At which share of Si replaced by Sn does the mean nearest-neighbour distance of Si2GeN4 (I-42d) reach 1.879 Å, within 0.007 Å? Calculations with LDA in CP2K 2026.2 are used to answer this. Calculations are available at 0, 25, 50, 75 and 100 % and at no other settings.

The search opens with a run at 25 %, which gives 1.758 Å.

Because one result cannot indicate the direction, and this one lies below the target, a second point at 75 % is calculated. It comes out at 1.826 Å.

Moving the same way as before, but further, the next run at 100 % gives 1.884 Å.

With this result inside the tolerance, the search stops here, having taken three runs.

If the runs are interpolated, the setting for exactly 1.879 Å comes out at about 97.8 %.